# Finding the right strain along [0001] under uniaxial stress for a chosen uniaxial stress in AlGa2In3N6 (P31m)

Calculations with MACE-MPA-0, run in MACE 0.3.16, are used here to find the strain along [0001] under uniaxial stress that brings the uniaxial stress of AlGa2In3N6 (P31m) to -3.56 GPa within 0.80 GPa. Runs are possible at -3, -1.5, +1.5 and +3 %, and at no other settings.

To begin with, a calculation at -3 % yields -7.59 GPa. The result so far is too low, and physics points the way: more stretching needs more tensile stress. Moving accordingly to +1.5 % gives 3.96 GPa. By a linear estimate from the last two runs, the target lies near -1.4 %. The run at -1.5 %, the nearest setting available, gives -3.86 GPa. That meets the target within the tolerance, so no further runs are needed.